Finding a wanted mean nearest-neighbour distance among crystals of space group Pm

My question here is which of 14 crystals of space group Pm reaches a mean nearest-neighbour distance of 2.054 Å, with a tolerance of 0.030 Å. I answered it by calculating candidates one after another with PBE in VASP 6.6.1.

The following table shows the mean atomic mass for each candidate, known in advance.

| candidate | mean atomic mass (u) |
|---|---|
| Ti4Ru2C3N3 | 39.31 |
| NiPdIr2Si4 | 82.74 |
| WSi2GeO8 | 36.72 |
| PdPtRu2Si4 | 77.00 |
| GaIn3AsP3 | 72.75 |
| BeCd2HgSe4 | 93.79 |
| AlGaIn8As8P2 | 83.83 |
| ScAl2GaN4 | 28.08 |
| SrCaHf2O4F4 | 52.06 |
| NiPt7Si4Ge4 | 114.19 |
| NbWMo2 | 117.16 |
| Hf2GeN4 | 69.38 |
| Ni2Pt6Si3Ge | 120.40 |
| Co3Ni3Pd2 | 70.71 |

For crystals of space group Pm, previous results indicate that the mean nearest-neighbour distance is mostly larger when the mean atomic mass is higher. This tells me which candidate to take next. The first candidate is AlGaIn8As8P2, with a mean nearest-neighbour distance of 2.591 Å. Too high. The next choice is therefore ScAl2GaN4, with a lower mean atomic mass of 28.08 u. Its result is 1.931 Å. A linear estimate from the last two results places the target near a mean atomic mass of 38.47 u. The closest remaining candidate is Ti4Ru2C3N3 (39.31 u), which gives 2.062 Å. That matches the target of 2.054 Å, and the search among the crystals is complete.